The task in this entry is to find, among 9 films that contain scandium, one whose minimum direct gap is 1.2 eV within 0.1 eV. Each candidate is calculated separately with r2SCAN in the unnamed code. The following table collects the mean nearest-neighbour distances of the candidates, taken from earlier calculations.

```
candidate	crystal structure	film	mean nearest-neighbour distance (Å)
Sc3GaN4(100)	I4/mmm	11.2 Å	2.16
ScZnAlO4(11-20)	R3m	6.4 Å	1.88
Sc2InN3(10-10)	P-3m1	5.6 Å	2.03
Sc4AlGaN6(010)	C2/m	9.2 Å	2.05
YScN2(010)	C2/m	8.3 Å	2.18
YSc2N3(010)	C2/m	9.9 Å	2.14
Sc5AlN6(100)	C2/m	13.2 Å	2.15
Sc2AlCu3O6(11-20)	–	10 Å, Al at the surface	1.86
Sc2GeTe3Se(010)	Imm2	14.5 Å	2.71
```

Among films that contain scandium, a larger mean nearest-neighbour distance has mostly gone with a smaller minimum direct gap in earlier results. I let this guide which candidate to try. For Sc4AlGaN6(010), the first candidate, the result is 1.4 eV. Too high. I therefore pick YSc2N3(010), whose mean nearest-neighbour distance is larger at 2.14 Å, and obtain 1.2 eV. With 1.2 eV, YSc2N3(010) meets the target of 1.2 eV. The search took two runs.